For Cu2SeS (P3m1), the biaxial strain in the (0001) plane is to be found at which the volume per atom equals 18.458 Å³ to within 0.060 Å³. The question is answered by calculations with PET-OMat-S, using UPET. No settings other than -1, 0, +1 and +2 % were considered in the calculations.

The first run, at −1 %, gives 18.298 Å³. The next run used +1 %, which gave 18.864 Å³. This setting was chosen on the side indicated by physics, since stretching a crystal usually gives it more volume and the preceding value was too low.

The target is estimated at about −0.4 % by a straight line through the two latest runs. The nearest setting that can be used is 0 %, and it gives 18.581 Å³. Between the neighbouring settings −1 % and 0 % the result passes through the target 18.458 Å³, but neither setting gives a value within the tolerance. A straight line through the two results meets the target at about −0.4 %. The closer setting is 0 %, with 18.581 Å³.